Finding the shear strain between [001] and [100] at which Ti2SiGe (Pmmm) reaches a target Fermi velocity

At which shear strain between [001] and [100] does the Fermi velocity of Ti2SiGe (Pmmm) reach 3.91 ×10⁵ m/s, within 0.01 ×10⁵ m/s? Calculations with LAK in VASP answer this. Calculations can be done at 0, +1.5, +3 and +4.5 % and at no other setting.

A first calculation at 0 % yields 4.05 ×10⁵ m/s.

A value that is too high at the outermost setting leaves a single direction open. The search therefore continues with +1.5 % and obtains 4.02 ×10⁵ m/s.

The last change went the right way without reaching the target. Continuing to +3 % gives 3.97 ×10⁵ m/s.

By a linear estimate from the last two runs, the target lies at about +4.8 %. The next run is at +4.5 %, the nearest available setting, and gives 3.91 ×10⁵ m/s.

The result lies close enough to 3.91 ×10⁵ m/s, so the search stops after four runs.

The following table gives each of these runs in order of execution.

| strain (%) | mean Fermi velocity (×10⁵ m/s) |
|---|---|
| 0 | 4.05 |
| 1.5 | 4.02 |
| 3 | 3.97 |
| 4.5 | 3.91 |